The question addressed here is the biaxial strain in the (001) plane needed for the volume per atom of CsAgF3 (I4/mcm) to reach 17.82 Å³ within 0.03 Å³. It is answered by WC calculations run in GPAW. Calculations are available only at 0, +0.8, +1.6 and +2.4 %.

The initial run is made at 0 % and gives 17.26 Å³. So far the value is too low. It is known that stretching a crystal usually gives it more volume. The next run accordingly used +0.8 % and obtained 17.43 Å³. A linear estimate from the last two runs places the target near +2.64 %. The closest setting that can be used is +2.4 %, and it yields 17.81 Å³. The value falls within the tolerance, which ends the search after three runs.